The question was at which biaxial strain in the (110) plane TaAs (I4_1md) would have a volume per atom of 18.100 Å³, to within 0.080 Å³. Calculations with PET-OMat-S in UPET 0.3.1 were used to answer it. For this question, the available settings were -3, -1.5, 0, +1.5 and +3 %, and each run used one of these values.

At -1.5 %, the first calculation gave 17.219 Å³. At this point the value was too low. From physics, stretching a crystal usually gives it more volume. Following this, +1.5 % was run next and gave 18.046 Å³. As this was close enough to 18.100 Å³, the search was finished.